At which strain along [0001] under uniaxial stress does the density of LaGaO3 (R-3c) reach 7.255 g/cm³, within 0.004 g/cm³? We answer this with calculations using r2SCAN+D4 in the unnamed plane-wave code. Runs are available at -0.75, 0, +0.75 and +1.5 % and at no other settings.

Our starting point is 0 %, which gives 7.284 g/cm³. A value that is too high can be corrected with some basic physics: stretching a crystal usually lowers its density. So we move to +1.5 %. This gives 7.225 g/cm³. The straight line through our last two points crosses the target near +0.74 %. Running at +0.75 %, the closest setting, gives 7.255 g/cm³. That result is close enough to 7.255 g/cm³, and we can stop.